Calculations with PBEsol in the unnamed code are used to find the biaxial strain in the (001) plane at which the volume per atom of KLaRuO4 (I4mm) comes to 13.65 Å³, to within 0.06 Å³. Calculations are available only at 0, +1.5, +3 and +4.5 %.

The search begins at 0 %, where the result is 13.24 Å³. Because stretching a crystal usually gives it more volume, a value that is too low points to +1.5 % as the next setting. This run gives 13.53 Å³. The change was in the right direction, though insufficient. Continuing further, a run at +3 % gives 13.81 Å³. The search ends without a setting that satisfies the tolerance. Settings +1.5 % and +3 % are neighbours, and the target of 13.65 Å³ lies between their results. Of these, +1.5 % comes closest, at 13.53 Å³. Interpolating linearly, the target would be reached near +2.1 %.